One of 9 crystals that contain tellurium is to be identified whose effective hole mass comes to 0.482 mₑ, within 0.010 mₑ. The candidates are calculated in turn with GLLB-SC in GPAW 26.7.0. All calculations use structures relaxed beforehand with r2SCAN.

The minimum direct gap of each candidate is known from earlier calculations and is listed in the following table.

| candidate | minimum direct gap (eV) |
|---|---|
| NaGaTe2 (I-42d) | 2.789 |
| PbTe (P6_3/mmc) | 2.021 |
| Ge2Sn6Te2Se5S (Pm) | 1.445 |
| AlInHgTe2S2 (C2) | 1.577 |
| BeTe (zinc blende) | 4.930 |
| ZnCdHgTe3 (Imm2) | 0.639 |
| Zn3HgTe4 (P3m1) | 0.830 |
| GeTe (P6_3/mmc) | 0.636 |
| Sc2TeS2 (Immm) | 2.394 |

Within crystals that contain tellurium, those with a larger minimum direct gap have in earlier results mostly shown a larger effective hole mass. The next candidate is chosen with this in mind. The first candidate is AlInHgTe2S2, whose effective hole mass comes out as 0.364 mₑ. The value lies below the target. Choosing a larger minimum direct gap, the next candidate is NaGaTe2 at 2.789 eV, giving 0.477 mₑ. The result for NaGaTe2, 0.477 mₑ, meets the target of 0.482 mₑ. The search ends after two runs.